For PtSn2Se6 (P-3m1), the lattice parameter a should reach 3.808 Å, within 0.002 Å. The pressure needed is found with PBE+D3(BJ) in GPAW 26.7.0. The choice is limited to 0, 1.5, 3, 4.5 and 6 GPa, since runs are possible only there.

The first run, at 4.5 GPa, gives 3.786 Å. The value so far is too low. Since pressure usually shortens the lattice parameters, the next setting is 1.5 GPa, which gives 3.807 Å. The result is within the tolerance, and no further run is needed.